Sought is the strain along [001] under uniaxial stress at which GaAlN2 (P-4m2) has a band gap of 2.840 eV (within 0.005 eV). Calculations with PBEsol in Quantum ESPRESSO 7.5 are used for this. No settings other than -3, -2, -1 and 0 % are accessible for the runs.

A starting run at 0 % yields 2.800 eV. Too low a value was returned by the first run, made at an extreme setting. This left settings on a single side, of which −2 % was taken next. It gave 2.872 eV. From a straight line through the last two results, the target is expected near −1.1 %. The run is made at −1 % and gives 2.837 eV. The result lies close enough to the target, and no further runs are needed. In total, three runs were made.